Li2Te (antifluorite): finding the pressure that gives the wanted lattice parameter a

The question here is which pressure gives Li2Te (antifluorite) a lattice parameter a of 6.404 Å, within 0.007 Å. I calculated it with r2SCAN+D3(BJ) in GPAW. The only settings available for runs are 0, 0.5, 1 and 1.5 GPa.

I began with 0 GPa and got 6.458 Å. The result so far is too high. Since pressure usually shortens the lattice parameters, I moved to 1 GPa, which gives 6.388 Å. Between 0 GPa and 1 GPa lies the target, so 0.5 GPa is next: 6.421 Å. The two neighbouring settings 0.5 GPa and 1 GPa enclose the target of 6.404 Å, but both results miss it by more than the tolerance. The best I have is 1 GPa, which gives 6.388 Å. By linear interpolation, the target would sit at about 0.76 GPa.